At what strain along [100] under uniaxial stress does the transverse strain of KLaSn2O6 (P4/mmm) come to 0.3 %, give or take 0.1 %? This search answers the question with MACE-MPA-0 calculations run in MACE 0.3.16. Runs are available at -2.4, -1.2, +1.2 and +2.4 % and at no other settings.

A first calculation at -2.4 % returns 0.6 %. The value obtained so far is too high. Since a crystal that is stretched in one direction usually shrinks across it, the next run uses +1.2 %, which gives -0.3 %. Drawing a straight line through the last two points puts the target near -1.2 %. We run the closest available setting, -1.2 %, and obtain 0.3 %. The result is close enough to the target of 0.3 %, and no further runs are needed.